The target is a change in volume per atom of -7.25 % ± 0.30 % for CuPd (CsCl type). The required pressure is found from PET-OMAD-S runs in UPET 0.3.1. The accessible settings are restricted to 4, 8, 12 and 16 GPa.

Starting at 8 GPa gives -4.17 %.

This is too high, and one run does not show the direction, so a second run follows at 4 GPa. It gives -2.23 %.

The last two results, joined by a straight line, meet the target near 14.4 GPa. At 16 GPa, the closest available setting, the value is -7.42 %.

This is within tolerance, and the search ends.